**Search among crystals of space group R3m for a wanted effective hole mass**

The task was to find which of 13 crystals of space group R3m had an effective hole mass of 0.66 mₑ, within 0.04 mₑ. The effective hole mass was calculated with SCAN in VASP for one candidate at a time. The crystal structures had been relaxed beforehand with PBE. The table below gives the minimum direct gap for each candidate, taken from calculations made earlier.

| candidate | minimum direct gap (eV) |
|---|---|
| Pb5Te4S | 0.96 |
| Ge4SnTe4S | 0.71 |
| Al2SbAs | 0.68 |
| Mg2Zn2CdO5 | 1.02 |
| Mg4ZnTe3S2 | 1.74 |
| Si4SnC5 | 2.38 |
| ZrTiSn2O6 | 2.56 |
| Ca2ZrHfO6 | 4.21 |
| Al2AsP | 2.59 |
| Al3Ga4As7 | 0.83 |
| Si3Ge7 | 0.60 |
| AgBS2 | 0.88 |
| ScAlSb2 | 1.49 |

Among crystals of space group R3m, earlier results indicated that the effective hole mass was mostly larger where the minimum direct gap was larger. The search was guided by this.

1. Mg2Zn2CdO5 was taken first, and its effective hole mass came out at 1.10 mₑ.
2. With the result too high, we chose Si3Ge7, whose minimum direct gap of 0.60 eV was smaller. Its calculation gave 0.09 mₑ.
3. Drawing a straight line through the last two results gave a minimum direct gap of about 0.84 eV for the target. We chose Al3Ga4As7, whose minimum direct gap of 0.83 eV was nearest among those left, and obtained 0.15 mₑ.
4. With the result too low, we chose Pb5Te4S, whose minimum direct gap of 0.96 eV was larger. Its calculation gave 0.75 mₑ.
5. Because the last result was too high, AgBS2, with a smaller minimum direct gap of 0.88 eV, was calculated next and gave 0.69 mₑ.

This was the crystal we had been looking for, and the search ended there.